Search over biaxial strain in the (001) plane for a set band gap of AlGaO3 (Cm)

The task is to find the biaxial strain in the (001) plane for which the band gap of AlGaO3 (Cm) equals 3.076 eV, allowing 0.010 eV. Runs are done with PBE+D4 in CP2K. All crystal structures had first been relaxed with PBEsol. Calculations are limited to the settings -1.5, -0.75, 0, +0.75 and +1.5 %.

First run at 0 %: 3.147 eV. That is above the target. With only one point the direction is unclear, so a second run at -0.75 %, giving 3.210 eV. A straight line through the last two runs reaches the target at about +0.85 %. Nearest available setting is +0.75 %, which gives 3.075 eV. This is close enough to 3.076 eV, so the search ends here, after three runs.

The runs, tabulated in the order they were performed:

| strain (%) | band gap (eV) |
|---|---|
| 0 | 3.147 |
| -0.75 | 3.210 |
| 0.75 | 3.075 |